The aim was a band gap of 1.84 eV for PbSb2O6 (P-31m), with a tolerance of 0.01 eV, reached by varying the pressure. All runs were done in GPAW at the PBEsol level. Runs were available for 0, 2.5, 5 and 7.5 GPa, and only for these.

At 0 GPa, the starting point, the result was 1.98 eV.

The value from the first run was too high. That run had used an extreme setting, so all remaining settings lay on one side of it, and 5 GPa came next, giving 1.89 eV.

From the last two runs, a linear estimate placed the target near 7.8 GPa. Since 7.5 GPa was the closest available setting, it was used, giving 1.85 eV.

This was within the tolerance, and the search ended after three runs.

The table below lists each run described above, in chronological order.

```
pressure (GPa),band gap (eV)
0,1.98
5,1.89
7.5,1.85
```